### Adjusting the strain along a shortest lattice vector under uniaxial stress to reach a set work function in TaSnSe4 (single layer)

We sought the strain along a shortest lattice vector under uniaxial stress at which the work function of TaSnSe4 (single layer) reaches 5.433 eV to within 0.005 eV, using PBE calculations in CP2K. Runs are available at -3, -1.5, 0, +1.5 and +3 % and at no other settings.

The search started at 0 %, where the value obtained was 5.461 eV.

With the value too high and only one run available, the direction was uncertain, so a second calculation was carried out at -1.5 %. It gave 5.436 eV. The result is within the tolerance, and no further runs were needed. In total the search took two runs.